### Thickness of a film with (10-10) faces required for a specified mean nearest-neighbour distance in PdTe2 (CdI2 type)

At which thickness of a film with (10-10) faces does the mean nearest-neighbour distance of PdTe2 (CdI2 type) come to 2.6392 Å, within 0.0020 Å? Calculations with PBEsol in VASP answer this. Only the settings 3.5, 7, 10.5 and 14 Å can be run.

A first calculation at 14 Å returns 2.6483 Å. The first run used an end setting of the range and the result was too high. Only settings on one side remain. The next run uses 10.5 Å, which gives 2.6386 Å. This satisfies the tolerance, so no further runs are needed. Total: two runs.